The task: find the strain along [100] under uniaxial stress at which La2MnSnO6 (C2/m) has a volume per atom of 14.073 Å³, give or take 0.010 Å³. Calculations with PET-OMat-S, run in UPET, will answer it. For this question, the allowed settings are -2, -1, 0, +1 and +2 %. A run at any other setting is not possible.

Starting at 0 %, the result is 13.951 Å³. So far the value is too low. Since stretching a crystal usually gives it more volume, the next setting should lie on the side this points to, so we try +1 %. It gives 14.014 Å³.

Using a straight line through the two latest results, the estimate is about +1.9 %. The closest setting we can use is +2 %, and it yields 14.078 Å³. Since this lies within the tolerance, no further runs are needed.